Protocol: setting the density of Al4As3P (Pmm2) through the biaxial strain in the (001) plane

The aim of this experiment is to find the biaxial strain in the (001) plane at which Al4As3P (Pmm2) has a density of 3.47 g/cm³, with a tolerance of 0.01 g/cm³. The runs use PBEsol in GPAW 26.7.0. Calculations are available only at the following settings: -2.4, -1.6, -0.8 and 0 %.

A first calculation at 0 % returns 3.38 g/cm³. So far the result is too low. It is known that stretching a crystal usually lowers its density. The search therefore continues with −1.6 %, and the calculation returns 3.44 g/cm³. A straight line through the last two runs reaches the target at about −2.40 %. The nearest available setting is −2.4 %, which gives 3.47 g/cm³. The deviation from the target is now within the tolerance. The search therefore ends after three runs.

Each run mentioned above appears once in the table below, in the order of execution.

| strain (%) | density (g/cm³) |
|---|---|
| 0 | 3.38 |
| −1.6 | 3.44 |
| −2.4 | 3.47 |